**The formation energy of crystals that contain cadmium and the search for a target value**

Which of 10 crystals that contain cadmium has a formation energy of -1.5131 eV/atom, within 0.0600 eV/atom? The formation energy is calculated with PBE in CP2K, one candidate at a time.

Each candidate's mean atomic mass is known beforehand and given below.

```
candidate       structure  mean atomic mass (u)
MgZn4CdO6            P3m1                  41.2
Al9CdFeMo           P-6m2                  42.3
Sr2CdP2              Ibam                  69.9
MgZn3Cd8Pd2Pt2       Fmm2                 107.7
MgCdO2             P4/mmm                  42.2
Zn2Cd2TeS3             Pm                  72.4
Cd4Pt3               C2/m                 147.8
ZnCd2HgSe4           P3m1                 100.8
ZnCdHgTe3            P3m1                 126.9
TiCd2SiO6          P4/mmm                  39.7
```

Earlier results for crystals that contain cadmium show that those with a higher mean atomic mass mostly have a higher formation energy. This guides the choice.

Start with ZnCdHgTe3: -0.4635 eV/atom. Too high, hence Sr2CdP2, with mean atomic mass 69.9 u, which is lower. It gives -0.8724 eV/atom. Above the target, so a lower mean atomic mass is needed: TiCd2SiO6, at 39.7 u, gives -1.9439 eV/atom. A linear estimate places the target near a mean atomic mass of 51.8 u. Of the remaining candidates, Al9CdFeMo (42.3 u) is closest and yields -0.0461 eV/atom. Too high. Next is MgZn4CdO6, whose mean atomic mass is lower (41.2 u). Result: -1.5073 eV/atom. This crystal is therefore the answer, found after five runs.